Target: a work function of 4.065 eV, within 0.050 eV. Candidates: 8 single layers that contain tellurium. Each is calculated in turn with revPBE, using GPAW.

Table: mean nearest-neighbour distance for each candidate, from earlier calculations.

| candidate | mean nearest-neighbour distance (Å) |
|---|---|
| NbTe2 | 2.8246 |
| TiTe2 | 2.7954 |
| ZrSnTe4 | 2.9389 |
| Ga2Te2Se | 2.7644 |
| ReTe2 | 2.7109 |
| PtWTe4 | 2.7466 |
| ReWTe4 | 2.7136 |
| In2Te3 | 2.9720 |

Since earlier results for single layers that contain tellurium mostly pair a larger mean nearest-neighbour distance with a larger work function, the search is guided by the mean nearest-neighbour distance.

First candidate: ZrSnTe4, with 5.234 eV.

To lower the result, the next crystal has a smaller mean nearest-neighbour distance: PtWTe4, 2.7466 Å, giving 4.086 eV.

This matches the target of 4.065 eV, so this crystal is the one sought. The search ends after two runs.